### Finding the thickness of a film with (10-10) faces that gives Al (P6_3/mmc) its target work function

The question for Al (P6_3/mmc) is at which thickness of a film with (10-10) faces its work function reaches 4.058 eV, within 0.005 eV. We are answering it with PBE calculations in Quantum ESPRESSO 7.5. Only 4.9, 7.4, 9.9 and 12.4 Å are open to us as settings for the runs.

We started at 7.4 Å and got 4.107 eV. Too high so far. To see which way the value moves, we ran a second point at 9.9 Å and got 4.082 eV. Right direction, not far enough yet. Going on to 12.4 Å, we get 4.059 eV. This is close enough to the target of 4.058 eV, and we stop after three runs.